Goal: a band gap of 2.87 eV, within 0.08 eV, among 13 crystals that contain indium. The band gap comes from PBEsol calculations in FLEUR, one candidate at a time. These calculations start from structures relaxed earlier with PBE. The mean atomic mass of each candidate is already known and is listed below.

| candidate | mean atomic mass (u) |
|---|---|
| ScInCu2O4 (P-3m1) | 43.9 |
| LuInAu2 (Heusler) | 170.9 |
| Al2Ga3InP6 (Pm) | 47.0 |
| In2CuAg4Au (Pmm2) | 115.2 |
| Al5InN6 (P31m) | 27.8 |
| Al3InN4 (Pm) | 31.5 |
| MgIn2As2 (R-3m) | 80.8 |
| In3Sb2As (I-4m2) | 110.5 |
| GaInBi2O6 (P-6m2) | 69.8 |
| ScAl2InN4 (P3m1) | 33.7 |
| ScInN2 (R-3m) | 46.9 |
| InAg2Sb (Pmma) | 113.1 |
| GaIn4SbAs4 (I4mm) | 95.0 |

For crystals that contain indium, earlier results suggest that a higher mean atomic mass mostly goes with a smaller band gap, and the choice of candidates follows this. First candidate: In2CuAg4Au, with a band gap of 0.00 eV. Below target. The next choice is Al5InN6, with a lower mean atomic mass of 27.8 u, giving 2.87 eV. The search is complete after two runs, since this crystal is the one that was looked for.